Adjustment of shear strain between [001] and [110] to reach a specified mean nearest-neighbour distance for CaF2 (fluorite)

A target mean nearest-neighbour distance of 2.347 Å for CaF2 (fluorite), within 0.003 Å, is approached by varying the shear strain between [001] and [110], with each run computed using SevenNet-l3i5 in SevenNet 0.13.0. No settings other than 0, +2.25, +4.5 and +6.75 % were available for the calculations.

The search is started at +2.25 %, where 2.368 Å is obtained. A value above the target is obtained, so a second point is required to establish the trend. At +4.5 %, 2.349 Å results. This result is within the tolerance, so the search was concluded.